At what strain along [0001] under uniaxial stress does TiSiC2 (P6_3mc) have a band gap of 1.18 eV, within 0.01 eV? This is determined by calculation, using LDA in FLEUR MaX-R8.1. Relaxed structures from PBE served as the starting point for these calculations. Calculations can only be run at the following settings: -3, -1.5, 0, +1.5 and +3 %.

A first calculation at 0 % yields 1.11 eV.

Too low, and the direction is not yet known, so a second point was taken at -3 %, giving 1.18 eV. That lies within tolerance, and no further runs are needed.